Finding the pressure that gives CaSiO3 (cubic perovskite) a chosen volume per atom

For CaSiO3 (cubic perovskite), a volume per atom of 8.86 Å³ is targeted, with a tolerance of 0.02 Å³. The pressure is varied, and each setting is calculated with AM05 in SIESTA. Only the settings 0, 3, 6 and 9 GPa are accessible in the calculations.

A first calculation is made at 0 GPa. It yields 9.21 Å³.
It is known that pressure lowers the volume per atom. With the current value too high, this fixes the side on which the next setting lies. The run at 6 GPa gave 8.98 Å³.
The last two runs suggest, by a linear estimate, a setting of about 9.1 GPa. The closest available one is 9 GPa. It gives 8.87 Å³.
At 9 GPa, the value 8.87 Å³ lies within the tolerance. The search ends after three runs.